This section determines the biaxial strain in the (001) plane that brings the minimum direct gap of Nb2O5 (Pmm2) to 1.742 eV, to within 0.020 eV, using PBE as implemented in VASP. Calculations are available only at the settings 0, +1.5, +3 and +4.5 %.

Starting at +3 %, the calculation produces 1.927 eV.

The value is above the target, and one result alone does not indicate the direction to go. A second run at 0 % gives 2.131 eV.

A linear estimate from the last two results places the target near +5.7 %. The closest setting that can be used is +4.5 %, and it yields 1.730 eV.

The result falls within the tolerance, which ends the search after three runs.